Which of 10 crystals that contain cadmium has a band gap of 1.026 eV, within 0.040 eV? The band gap is calculated for one candidate at a time. The calculations use PBEsol+D3(BJ) in GPAW. Before these calculations, the structures were relaxed. The method for that step was r2SCAN.

The table below shows the known mean atomic mass of each candidate.

| candidate | structure | mean atomic mass (u) |
|---|---|---|
| ZnCd5SeS5 | P31m | 72.2 |
| MgCd5Se3S3 | P3m1 | 76.6 |
| ZnCdPb2As4 | I-4 | 111.5 |
| CdHgTeSe | Pmm2 | 129.9 |
| ZnCdSn2O6 | R3 | 51.1 |
| CdCu2SiSe4 | I-42m | 72.9 |
| Cd6Te2Se3S | P3m1 | 99.9 |
| Zn2Cd2TeSe2S | Pmm2 | 84.1 |
| CdCu2GeTe4 | Ama2 | 102.8 |
| ZnBeCdSe3 | P3m1 | 70.6 |

Among crystals that contain cadmium, a higher mean atomic mass mostly goes with a smaller band gap. Earlier results show this. We use it to pick the next candidate.

The search begins with MgCd5Se3S3. The band gap is 0.796 eV. That is too low. So the next crystal should have a lower mean atomic mass. The choice is ZnCd5SeS5, with a mean atomic mass of 72.2 u. It gives 0.958 eV. The value falls short. So the search moves to a lower mean atomic mass. Next is ZnBeCdSe3, with 70.6 u. It yields 1.004 eV. The search ends here. This crystal is the one sought.